To find the pressure that brings the density of AlGa5PN5 (P3m1) to 5.57 g/cm³ (within 0.02 g/cm³), a series of PET-OMAD-S calculations was run in UPET 0.3.1. Only the following settings can be checked: 0, 4, 8 and 16 GPa.

At 0 GPa, the starting point, the result is 5.32 g/cm³. Current result: too low. It is known that pressure raises the density. That points to 8 GPa, which gives 5.57 g/cm³. This lies within tolerance of the target of 5.57 g/cm³, and the search ends after two runs.